The aim of this experiment is to find the share of As replaced by P at which Al3Ga2InAs6 (Cm) has a lattice parameter a of 15.2655 Å, with a tolerance of 0.0300 Å. The runs use PET-OMat-S in UPET. Calculations are available only at the following settings: 0, 16.7, 66.7, 83.3 and 100 %.

A first calculation at 100 % returns 14.6429 Å. The starting setting was the most extreme one available, and the value it produced was too low. It follows that the answer must lie among the settings on one side only. The next step therefore takes 66.7 %, with the result 14.8306 Å.

Since the last step fell short, the search continues in the same direction to 16.7 %, which gives 15.1521 Å. The last step was not yet far enough. The next setting, 0 %, lies beyond it and gives 15.2506 Å. The result lies close enough to the target of 15.2655 Å, and the search stops after four runs.